So for Ta2Nb2SiC3 (R3m), we're looking for the strain along [0001] under uniaxial stress where the volume per atom comes out at 12.389 Å³, within 0.008 Å³. The runs are LDA, done in VASP 6.6.1. The choices are -1.5, -0.75, 0, +0.75 and +1.5 %. Those are the only settings we can run.

The first run is at 0 %, and it gives 12.310 Å³. So far the value is too low. We know that stretching a crystal usually gives it more volume. So the next setting is +0.75 %. It gives 12.349 Å³.

A linear estimate from the last two runs says about +1.52 %. Closest available is +1.5 %. It gives 12.392 Å³. That is within the tolerance. We stop here.